## A search among films with (11-20) faces for a given ionisation energy

An ionisation energy of 4.54 eV, within 0.04 eV, is sought among 8 films with (11-20) faces, calculating the candidates one by one with r2SCAN+D3(BJ) in the unnamed plane-wave code. The geometries come from an earlier relaxation with PBE. The following table gives, for each candidate, the band gap obtained in earlier calculations.

| candidate | crystal structure | film | band gap (eV) |
|---|---|---|---|
| ZnHg4S5(11-20) | R3m | 4.2 Å | 1.67 |
| AlGaIn2N4(11-20) | P3m1 | 6.7 Å | 1.26 |
| Zn2Cd2Te3Se(11-20) | R3m | 11.1 Å | 1.67 |
| GdYSb2(11-20) | R-3m | 4.4 Å | 0.74 |
| Zn3CdO4(11-20) | P3m1 | 8.4 Å | 1.30 |
| GaInAsN(11-20) | R3m | 3.7 Å | 1.53 |
| In4CdAs4S(11-20) | R3m | 8.7 Å | 1.17 |
| Ga4SbAsP2(11-20) | R3m | 10.2 Å | 0.92 |

Since earlier results for films with (11-20) faces mostly pair a larger band gap with a higher ionisation energy, the search is steered accordingly.

Starting with In4CdAs4S(11-20), the result is 5.29 eV. Since the result lies above the target, the next candidate should have a smaller band gap. The choice is GdYSb2(11-20) (0.74 eV), giving 4.51 eV. This crystal is therefore the one sought, found after two runs.